The candidates are 14 crystals of three elements, and the target is a degree of spin polarisation near the Fermi level of 44.68 %, within 4.00 %. Calculations with PBEsol+U in VASP treat them one at a time. The crystal structures had been relaxed beforehand with PBEsol.

The table gives the known mean atomic mass of every candidate.

| candidate | mean atomic mass (u) |
|---|---|
| SrCoO3 (cubic perovskite) | 39 |
| KFeF3 (cubic perovskite) | 30 |
| ErYCu2 (Heusler) | 96 |
| RuBiO3 (cubic perovskite) | 72 |
| SmMn2Si2 (I4/mmm) | 63 |
| GdInPt4 (F-43m) | 175 |
| TaVSe5 (I4mm) | 90 |
| VFeO4 (Cmmm) | 28 |
| HoRu2Ge2 (I4/mmm) | 102 |
| TiVO4 (I-4m2) | 27 |
| Sr2CrO4 (I4/mmm) | 42 |
| GdYGe2 (Amm2) | 98 |
| BiFeO3 (cubic perovskite) | 63 |
| TiRuO4 (Cmmm) | 35 |

Among crystals of three elements, a higher mean atomic mass mostly goes with a lower degree of spin polarisation near the Fermi level, according to earlier results. The search uses this trend to pick the next candidate. The first candidate is Sr2CrO4, with a degree of spin polarisation near the Fermi level of 99.88 %. The next candidate, HoRu2Ge2, has a higher mean atomic mass of 102 u, chosen because the last result was too high. Its result is 0.80 %. Joining the last two points by a straight line gives about 75 u as the mean atomic mass for the target. Among those left, RuBiO3 at 72 u is nearest, with a result of 41.90 %. This is the crystal that matches 44.68 %, found after three runs.